# Locating the pressure at which CS2 (rutile) reaches a target band gap

We want to find the pressure at which CS2 (rutile) has a band gap of 2.92 eV, give or take 0.03 eV. The runs use MGGAC in VASP. All structures used here were first relaxed with r2SCAN+rVV10. For this question the available settings are 0, 0.5, 1, 1.5 and 2 GPa. Intermediate values cannot be run.

The search begins at 0 GPa, with a result of 3.46 eV. Because the first run already sat at the end of the range and came out too high, every remaining setting lies on one side of it. We therefore continued with 1 GPa and obtained 3.07 eV.

A straight line through the last two runs reaches the target at about 1.38 GPa. The nearest available setting is 1.5 GPa, which gives 2.93 eV. The result lies within the tolerance, which completes the search after three runs.